Using PBEsol in Quantum ESPRESSO, we calculate the band gap of 13 crystals of three elements one at a time until one comes to 1.233 eV, within 0.070 eV. The crystal structures had been relaxed with PBE before these calculations.

The table below lists the known mean atomic mass of each candidate.

```
candidate  structure  mean atomic mass (u)
HfTiSi2       P2_1/m                    71
AlGa2P3         Imm2                    43
GeSiC2         I-42d                    31
GeSn3O8         C2/m                    46
In8Sb5As3         Pm                   110
SrMg2N2        P-3m1                    33
ZrNiF6         Fm-3m                    33
TaWC2           P3m1                    97
HfSnO4         P-4m2                    60
ScHf3Al12       P4mm                    57
K2SnTe3         Cmce                    97
ScTaO4         P-4m2                    48
FeCo2Pt           Cm                    92
```

For crystals of three elements, earlier results suggest that the band gap is mostly smaller where the mean atomic mass is higher. We let this guide the search.

1. We start with GeSn3O8, which gives 0.549 eV.
2. The value is too low. GeSiC2 has a lower mean atomic mass, namely 31 u, so it comes next, giving 1.435 eV.
3. To bring the result down, we choose ZrNiF6, whose mean atomic mass is higher at 33 u. The calculation gives 1.204 eV.

The value agrees with the target within the tolerance, and the search is complete after three runs.